Among crystals of space group Cmmm, a crystal with the wanted formation energy

Among 8 crystals of space group Cmmm, we look for one whose formation energy comes to -3.00 eV/atom, with a tolerance of 0.10 eV/atom. We compute the formation energy candidate by candidate, using PBEsol in the unnamed code.

The table below lists the mean nearest-neighbour distance for each candidate, taken from earlier calculations.

```
candidate  mean nearest-neighbour distance (Å)
Fe7Pt                                   2.4562
NbAl6W                                  2.6872
Sc2InF9                                 2.0145
TaSbSe4                                 2.5852
MgIn2                                   3.0230
Al3PtRu2                                2.5642
HfTi2NbO8                               1.9909
ZrHfV2N4                                2.1671
```

The choice follows a trend from earlier results. In crystals of space group Cmmm, the formation energy is mostly higher when the mean nearest-neighbour distance is larger.

We start with ZrHfV2N4, whose formation energy comes out at -1.41 eV/atom. Since the last value is too high, the next candidate is HfTi2NbO8, with a smaller mean nearest-neighbour distance of 1.9909 Å. We obtain -3.06 eV/atom. This matches -3.00 eV/atom within the tolerance, so the search ends here after two runs.